**Finding the biaxial strain in the (001) plane that gives In3SbAsP (Imm2) a chosen volume per atom**

We want the volume per atom of In3SbAsP (Imm2) to come to 30.581 Å³, within 0.040 Å³, and ask which biaxial strain in the (001) plane achieves this. The answer comes from PBE calculations in VASP. The choice is restricted to -0.75, 0, +0.75 and +1.5 %, since these are the only settings at which a run can be made.

We begin at 0 % and obtain 30.707 Å³. So far the value is too high. Physics gives a clear hint here: stretching a crystal usually gives it more volume. Following that hint, we move to -0.75 % and obtain 30.486 Å³. Between -0.75 % and 0 % the result passes 30.581 Å³, but there is no setting in between to try, and neither end lies close enough. We report -0.75 % as the closest, with 30.486 Å³. A linear estimate places the target near -0.43 %.